Target: a band gap of 4.80 eV, within 0.10 eV, among 8 crystals of four elements. Each candidate is calculated in turn using HSE06 in VASP. The geometries used were relaxed with PBEsol in advance. Each candidate's mean atomic mass is known in advance:

| candidate | structure | mean atomic mass (u) |
|---|---|---|
| La2GaInO6 | R3 | 55.84 |
| GaSbTe2Se | C2 | 105.13 |
| Lu2GaInO6 | P-3m1 | 63.05 |
| ZnCd3Se2S2 | Cm | 78.08 |
| In3Ag3Te5Se | Cm | 115.42 |
| Ca4Zr3HfTe12 | P-1 | 107.18 |
| AlFeBi2O6 | R3 | 59.68 |
| Ti2SnPb3O9 | Cm | 65.34 |

In crystals of four elements, as earlier results show, a smaller band gap mostly accompanies a higher mean atomic mass. The search uses this as a guide.

Candidate one is In3Ag3Te5Se: 0.00 eV. That is too low. The next candidate has a lower mean atomic mass: La2GaInO6 (55.84 u), which gives 4.83 eV. The result is close enough to the target, and the search among crystals stops here.